The aim is to find the biaxial strain in its plane at which the electron affinity of Re2WMo2S10 (single layer) reaches 4.523 eV, within 0.009 eV. Calculations with PBE in VASP are used. Results can be obtained for 0, +1.2, +2.4 and +3.6 %, but not for intermediate or other settings.

The first run, at +1.2 %, gives 4.361 eV.

The value is too low. With a single run the direction is unclear, so a second run is made at +3.6 %. It gives 4.526 eV.

This is within tolerance of the target, 4.523 eV, and the search ends after two runs.